We have 12 crystals of space group R-3m to choose from. We want one with a lattice thermal conductivity at 300 K of 30.60 W/(m K), give or take 1.00 W/(m K). Each candidate is calculated in turn with PET-MAD-S 1.6 in UPET 0.3.1. First, the transverse speed of sound of every candidate. Earlier calculations give these values:

```
candidate	transverse speed of sound (km/s)
Sc4GaN5	5.3
Ge5SnN8	4.8
Al4GaN5	6.2
MgGeN2	5.3
Ba2AuClO2	1.5
Sr2AsBr	2.2
SiGe5N8	5.4
Zr3Ge3N8	3.6
CsLaTe2	1.7
KLaTe2	1.9
CuScO2	3.3
Ge3Sn3N8	4.1
```

Earlier results for crystals of space group R-3m show that those with a higher transverse speed of sound mostly have a higher lattice thermal conductivity at 300 K. We use this to guide the choice.

The first candidate is Ge3Sn3N8. Its lattice thermal conductivity at 300 K comes out as 28.95 W/(m K). We are below the target. So we look for a higher transverse speed of sound. Ge5SnN8, at 4.8 km/s, gives 30.30 W/(m K). Ge5SnN8 gives 30.30 W/(m K). That meets the target of 30.60 W/(m K). It took two runs.